Problem: find the isotropic strain for which the pressure of ZnGeP2 (chalcopyrite) is 2.13 GPa, within 0.40 GPa. Method: calculations with PBEsol, carried out in the unnamed code. Only the settings -3, -2.25, -1.5 and -0.75 % are available for the runs, so the answer has to be one of these.

A first run is made at -1.5 %, and it gives 4.18 GPa. It is known that compressing the lattice raises the pressure. Since the value so far is too high, this points the search toward -0.75 %, and that setting gives 1.98 GPa. Since this value lies within the tolerance, no further run is needed.